Among 9 films with (010) faces, one with an ionisation energy of 5.19 eV, within 0.09 eV, was searched for by calculating candidates one by one with MS2 in VASP. Each structure had been relaxed with PBE before the present calculations.

Values of the band gap from earlier calculations are available for all candidates and are collected in the table below.

| candidate | crystal structure | film | band gap (eV) |
|---|---|---|---|
| SiGeO4(010) | P2_12_12 | 9.4 Å | 3.498 |
| Al2GaAs2P(010) | – | 12 Å, P at the surface | 1.328 |
| MgZnCd2Te4(010) | Cm | 11.5 Å | 1.854 |
| Si2N2O(010) | Cmc2_1 | 11.1 Å | 3.405 |
| BiSeCl(010) | Pnma | 8.3 Å | 2.284 |
| Ge3TeSeS(010) | Cm | 10.0 Å | 0.752 |
| In3AsP2(010) | Imm2 | 6.4 Å | 0.619 |
| AlGaIn2As4(010) | Cm | 10.5 Å | 1.055 |
| HfSiO4(010) | Cmmm | 13.1 Å | 1.808 |

The choice of the next candidate was based on earlier results for films with (010) faces, in which a larger band gap mostly accompanies a higher ionisation energy. With SiGeO4(010) as the first candidate, the ionisation energy is 7.64 eV. With the value above the target, we turned to Ge3TeSeS(010), whose band gap is smaller at 0.752 eV, giving 5.09 eV. Assuming a linear relation between the last two points, the target corresponds to a band gap of roughly 0.860 eV. Among the candidates left, AlGaIn2As4(010) is closest at 1.055 eV, and it yields 5.20 eV. Accordingly, this is the crystal being sought, found after three runs.